The aim was to find the shear strain between [001] and [110] that brings the minimum optical phonon frequency of CaF2 (fluorite) to 217 cm⁻¹, within 2 cm⁻¹. The calculations used PBEsol in the unnamed code. Only the settings 0, +2.25, +4.5 and +6.75 % can be computed.

The initial run at +2.25 % resulted in 238 cm⁻¹. The value was too high, but one run cannot show the direction. We therefore ran a second calculation at +4.5 % and obtained 227 cm⁻¹.

The last two runs define a straight line that meets the target at roughly +6.5 %. The nearest setting we could use was +6.75 %, and it gave 217 cm⁻¹. This meets the tolerance. In total, the search required three runs.